## Locating a required band gap among crystals that contain silicon

Aim: to find which of 8 crystals that contain silicon has a band gap of 2.92 eV, within 0.30 eV. The band gap is calculated with HSEsol in VASP, one candidate at a time. Structural relaxation preceded these calculations and was done with PBEsol.

Known mean atomic mass of the candidates:

```
candidate,mean atomic mass (u)
LiSiBO4 (I-4),16
LuScSi2O7 (C2),35
Si3GeC4 (P3m1),26
Si3PbC4 (P3m1),42
Si3SnC4 (P3m1),31
LaAlSi (I4_1md),65
NaSi2 (P4_132),26
HfPdSi (Pnma),104
```

For crystals that contain silicon, previous results show that the band gap is mostly smaller where the mean atomic mass is higher. The next candidate is chosen with this in mind.

Candidate 1: Si3PbC4. Result: 1.20 eV.

This is too low, so a crystal with a lower mean atomic mass is taken next: Si3GeC4, with 26 u. It gives 2.82 eV.

This crystal meets the target of 2.92 eV, which concludes the search after two runs.